Among 12 crystals that contain lithium, the search looks for a Debye temperature of 175.42 K, within 10.00 K. Each candidate is calculated in turn with PET-OMAD-S in UPET 0.3.1. For each candidate, the volume per atom from earlier calculations is as follows.

| candidate | structure | volume per atom (Å³) |
|---|---|---|
| Li2GaPb | P4/mmm | 18.50 |
| LiCu2Si | Heusler | 11.46 |
| LiAlC | P6_3/mmc | 11.80 |
| Li6MgZn | P4/mmm | 17.83 |
| Na3LiTe2 | Pn-3m | 29.72 |
| Li3AgBr4 | Pm-3m | 21.19 |
| LiSbTe2 | R-3m | 27.31 |
| K2Li2SeS | Imma | 22.41 |
| Li2HgSnSe3S | Cm | 24.76 |
| NaLi3Br4 | Pm-3m | 21.61 |
| LiLaCdSbAs | Pmmm | 23.34 |
| LiSc3Pd4 | Im-3m | 16.47 |

Earlier results for crystals that contain lithium show that those with a larger volume per atom mostly have a lower Debye temperature. This guides the choice here.

1. First: Li3AgBr4, with a Debye temperature of 220.61 K.
2. Above the target. A larger volume per atom is tried with K2Li2SeS (22.41 Å³), which gives 299.16 K.
3. The result for K2Li2SeS moved away from the target, against the rule of thumb. Volume per atom is not all that counts. The search goes on. Because the value is too high, the search turns to LiSbTe2, which has a larger volume per atom (27.31 Å³). The calculation gives 212.48 K.
4. The last two results, on a straight line, call for a volume per atom near 29.40 Å³. Na3LiTe2 comes closest with 29.72 Å³ and gives 177.55 K.

This is the crystal the search was for, and no further candidate is checked.